### Selecting films with (110) faces that contain germanium by their ionisation energy: a worked example

Among 13 films with (110) faces that contain germanium, we look for an ionisation energy of 5.071 eV with a tolerance of 0.040 eV. The ionisation energy of each candidate is calculated with r2SCAN in VASP, one at a time.

From earlier calculations, the band gap of every candidate is already known:

| candidate | crystal structure | film | band gap (eV) |
|---|---|---|---|
| SiGe(110) | Imm2 | 3.4 Å, H-capped | 2.072 |
| HfNiGe(110) | half-Heusler | 12.3 Å | 0.151 |
| Si2GeC(110) | I-42d | 3.5 Å | 0.882 |
| ZnCu2GeSe2S2(110) | Pmn2_1 | 10.0 Å | 1.276 |
| GeSnSe2(110) | Cmc2_1 | 8.3 Å | 0.954 |
| MgGeP2(110) | I-42d | 8.2 Å | 1.252 |
| CdGeP2(110) | I-42d | 6.1 Å | 0.842 |
| ZrGeTe4(110) | Cmc2_1 | 7.7 Å | 0.555 |
| ThGeO4(110) | I4_1/amd | 12.8 Å | 4.152 |
| GeSn(110) | zinc blende | 10.8 Å, H-capped | 0.768 |
| CdGeAs2(110) | I-42d | 8.6 Å | 0.807 |
| Ga2GeS(110) | I-42d | 4.0 Å | 1.743 |
| LiGe2N3(110) | Cmc2_1 | 4.8 Å | 2.554 |

The choice is guided by earlier results for films with (110) faces that contain germanium. In these, the crystals with a larger band gap mostly also have a higher ionisation energy.

We start with LiGe2N3(110), which gives 5.555 eV.

The value exceeds the target, so a crystal with a smaller band gap comes next. For Ga2GeS(110), with 1.743 eV, the result is 5.373 eV.

Linear estimate: a band gap of about 0.397 eV. Nearest candidate left: ZrGeTe4(110), with 0.555 eV. Result: 4.867 eV.

From the last two results, a straight line points to a band gap near 1.034 eV. GeSnSe2(110) is nearest among those left, with 0.954 eV, and gives 4.783 eV.

For GeSnSe2(110), the value went the wrong way, contrary to the rule of thumb. This shows that the band gap is not the only factor. We continue. To raise the result, we choose a larger band gap. The candidate ZnCu2GeSe2S2(110) (1.276 eV) gives 5.037 eV.

No further crystals need to be checked, because this result is within the tolerance. This crystal is the one that was looked for.